Goal: a density of 7.02 g/cm³ ± 0.01 g/cm³ for InN (wurtzite), by varying the biaxial strain in the (0001) plane. Calculations: PBEsol, ABINIT 10.8.3. The available settings are -1.2, 0, +1.2 and +2.4 %, and no others.

The first run, at 0 %, gives 6.91 g/cm³. Because stretching a crystal usually lowers its density, a value that is too low calls for −1.2 %. Result: 7.02 g/cm³. The result is close enough to 7.02 g/cm³, so the search is complete after two runs.